At which strain along [001] under uniaxial stress does NbW3S8 (Pmm2) have a transverse strain of 0.423 %, to within 0.040 %? Calculations with PBE+D3(BJ) in VASP are used to answer this. At present, the calculations can be carried out at -2.4, -1.2, +1.2 and +2.4 % only.

Starting at -1.2 %, the calculation gives 0.192 %. At present the value is too low. Physics tells us that a crystal that is stretched in one direction usually shrinks across it, so -2.4 % comes next. Its result is 0.402 %. The target is reached at -2.4 %, with 0.402 %. In total, two runs were needed.